Our goal here is a volume per atom of 9.91 Å³ for Ti2NbN3 (P-3m1), within 0.01 Å³. We vary the biaxial strain in the (0001) plane and calculate each setting with PBE in GPAW 26.7.0. Here the calculations cover -1.5, -1, -0.5 and 0 % and no other settings.

We start at −1.5 % and get 9.82 Å³. Right now we are too low. Here the physics helps: stretching a crystal usually gives it more volume. That points us to −0.5 %, which gives 9.93 Å³. The target falls between what we get at −1.5 % and at −0.5 %. We try −1 %, in between, and it gives 9.87 Å³. Between −1 % and −0.5 % there is no other setting, and the target of 9.91 Å³ lies between their results. Neither is within the tolerance, so we report the closer one, −0.5 %, with 9.93 Å³. Linear interpolation puts the target at about −0.67 %.